This search goes through 9 crystals of space group C2/m looking for a minimum direct gap of 1.37 eV (tolerance 0.06 eV). Each candidate is calculated on its own, using rev-vdW-DF2 in VASP. From earlier calculations we already know the formation energy for every candidate. Here they are:

\begin{tabular}{lr}
\hline
candidate & formation energy (eV/atom) \\
\hline
Sn3Se2S4 & -0.45 \\
GeSnCl4 & -1.01 \\
Ga2Se5 & -0.38 \\
GaInBr2Cl2 & -1.00 \\
GeSnBi4S8 & -0.46 \\
GaTlBr2Cl2 & -1.06 \\
PtSn2S6 & -0.52 \\
GeSnBi4Te8 & -0.22 \\
GeSnBi4Se8 & -0.38 \\
\hline
\end{tabular}

For crystals of space group C2/m, past results show formation energy and minimum direct gap mostly moving in opposite directions: a higher formation energy, a smaller minimum direct gap. That steers the search.

GeSnBi4Te8 goes first and gives 0.40 eV.

That falls short. Trying a lower formation energy with PtSn2S6 (-0.52 eV/atom) gives 1.41 eV.

So this crystal is the one the search was after. Done after two runs.